**Searching films that contain antimony for a given ionisation energy**

The aim is a crystal with an ionisation energy of 5.27 eV, within 0.02 eV, chosen from 8 films that contain antimony. Candidates are calculated one by one with PBEsol+D3(BJ) in GPAW. These values rest on structures that had already been relaxed, using r2SCAN rather than the present method. Earlier calculations give me the band gap for each candidate, as follows.

| candidate | crystal structure | film | band gap (eV) |
|---|---|---|---|
| Al2SbAs(11-20) | R3m | 10.5 Å | 0.533 |
| AlInSbP(11-20) | R3m | 8.5 Å | 1.128 |
| Ga3Sb2As(100) | I-4m2 | 8.5 Å | 0.512 |
| GaSb(110) | zinc blende | 8.6 Å | 0.606 |
| GaInSbP(11-20) | P3m1 | 4.2 Å | 1.375 |
| In2SbAs(11-20) | R3m | 8.9 Å | 0.713 |
| Ga2InSb3(100) | I-4m2 | 8.8 Å | 0.494 |
| InSb(110) | zinc blende | 13.8 Å | 0.467 |

Within films that contain antimony, earlier results point to a trend: the band gap and the ionisation energy mostly increase together. I choose the next candidate with this in mind.

1. My first choice is GaSb(110), with a result of 4.46 eV.
2. That is too low, so I turn to a crystal with a larger band gap: GaInSbP(11-20), at 1.375 eV. It gives 5.27 eV.

The result lies within the tolerance of the target, which makes this the crystal I wanted.